Dependence of the band gap of HfSn3O8 (C222) on the biaxial strain in the (001) plane and search for a target value

Calculations with mBJ, performed in VASP 6.6.1, are used to find the biaxial strain in the (001) plane that brings the band gap of HfSn3O8 (C222) to 4.470 eV within 0.006 eV. The crystal structures were relaxed beforehand with r2SCAN. Only the settings -2.25, -1.5, -0.75 and 0 % could be sampled in the runs.

The search is started at 0 %, which yields 4.385 eV.

Since the value at the extreme setting used first was too low, the search was continued on the only remaining side, with −1.5 %. A value of 4.468 eV was obtained.

The target value, 4.470 eV, is thus reached within the tolerance, and the search was stopped.